The task is to find the biaxial strain in the (100) plane giving Cs2SbCl6 (I4_1/amd) a density of 3.681 g/cm³, to within 0.010 g/cm³. Runs are done with PBEsol in VASP. At present, runs can be done only at -4.5, -3, -1.5 and 0 %.

Starting at 0 % gives 3.614 g/cm³. So far the result is too low, and stretching a crystal usually lowers its density. The search therefore moves to -3 %, giving 3.741 g/cm³. A straight line through the last two results meets the target at about -1.6 %, so we run at the nearest available setting, -1.5 %, and get 3.675 g/cm³. This is within tolerance of the target, so the search ends.